## Finding the strain along [001] under uniaxial stress that gives Al3SbAs2 (I-4m2) the wanted volume per atom

I looked for the strain along [001] under uniaxial stress that brings the volume per atom of Al3SbAs2 (I-4m2) to 24.836 Å³, within 0.010 Å³, using r2SCAN in GPAW 26.7.0. The calculations can only be done at -1.5, -0.75, 0, +0.75 and +1.5 %. Any answer has to come from that set.

Starting at +1.5 %, the result is 25.106 Å³. The current value is too high, and stretching a crystal usually gives it more volume. That makes 0 % the sensible next step. It gave 24.970 Å³. A straight-line fit to the last two runs points to about -1.48 %. The nearest setting is -1.5 %, with a result of 24.839 Å³. This one is inside the tolerance, which ends the search.